Which of 13 crystals that contain selenium has a minimum direct gap of 0.458 eV, within 0.050 eV? To find out, we calculate the minimum direct gap with revPBE in SIESTA 5.4.2, one candidate at a time. For the geometry, an earlier relaxation with PBE was used. The table below gives the mean atomic mass, which is known for all candidates:

```
candidate           mean atomic mass (u)
Pb2SeS (P4/mmm)                    131.4
ZnPbSeS (R3m)                       95.9
CdPbSe2 (R3m)                      119.4
Zn2CdSeS2 (Imm2)                    64.4
Zn5TeSe2S2 (R3m)                    67.7
Pb4SeS3 (R-3m)                     125.5
KNaH2Se2 (Pm)                       37.0
MgPbSeS (R3m)                       85.6
MgZn5Se3S3 (P3m1)                   57.0
HgPbSeS (R3m)                      129.7
MgCd5Se3S3 (P3m1)                   76.6
Cd5PbSe6 (P3m1)                    103.6
Zr2HfGeSe8 (P-42m)                  88.8
```

Among crystals that contain selenium, a higher mean atomic mass has mostly gone together with a smaller minimum direct gap in earlier results. That helps decide which candidate to try.

1. We start with Zn5TeSe2S2, which comes out at 0.529 eV.
2. The value lies above the target. A crystal with a higher mean atomic mass should help, so MgCd5Se3S3 (76.6 u) is next, giving 1.049 eV.
3. Contrary to the rule of thumb, MgCd5Se3S3 takes us further from the target. The mean atomic mass is clearly not the whole story, but the search continues. Since the result is too high, Cd5PbSe6 comes next. Its mean atomic mass of 103.6 u is higher. The calculation gives 1.023 eV.
4. That is too high, so the next pick has a higher mean atomic mass: Pb2SeS, at 131.4 u. It gives 0.489 eV.

That matches the target of 0.458 eV, so this crystal is the one the search was after.